Here we have 11 mercury-doped crystals, and we want the one whose change in volume per atom is 2.8 %, give or take 0.2 %. The change in volume per atom of each candidate gets calculated with PBEsol in VASP 6.6.1, one after the other.

So we start from what earlier calculations give for the distance to the site's neighbours of each candidate:

\begin{tabular}{lrrr}
\hline
candidate & crystal structure & defect & mean distance to neighbours (Å) \\
\hline
BPO4 & I-4 & Hg-doped, cell of 48 atoms & 2.1065 \\
K2AlF5 & P4/mmm & Hg-doped, cell of 32 atoms & 2.1574 \\
AlGa3PN3 & P3m1 & Hg-doped, cell of 32 atoms & 2.2501 \\
MgAl2O4 & R3m & Hg-doped, cell of 28 atoms & 2.1548 \\
GaInSbAs & P3m1 & Hg-doped, cell of 36 atoms & 2.7120 \\
Cu2ZnSnSe4 & I-42m & Hg-doped, cell of 32 atoms & 2.6368 \\
Cd4Te3Se & R3m & Hg-doped, cell of 32 atoms & 2.7550 \\
Al3Ga & Cmmm & Hg-doped, cell of 32 atoms & 2.9118 \\
AlBP2 & P-4m2 & Hg-doped, cell of 32 atoms & 2.4463 \\
CaTaAlO5 & C2/c & Hg-doped, cell of 32 atoms & 2.1306 \\
AlGaO3 & R-3 & Hg-doped, cell of 40 atoms & 2.2346 \\
\hline
\end{tabular}

We can lean on earlier results here. For mercury-doped crystals, a larger distance to the site's neighbours mostly comes with a smaller change in volume per atom.

Our first calculation is for Hg-doped AlGa3PN3, which comes to 1.7 %. This undershoots. The search turns to Hg-doped BPO4, whose distance to the site's neighbours is smaller at 2.1065 Å. The result is 4.9 %. A straight line through the last two results puts the target at a distance to the site's neighbours of about 2.2007 Å. Of the candidates left, Hg-doped AlGaO3 is nearest, at 2.2346 Å, and gives 2.8 %. This is the crystal that meets 2.8 %, and we stop.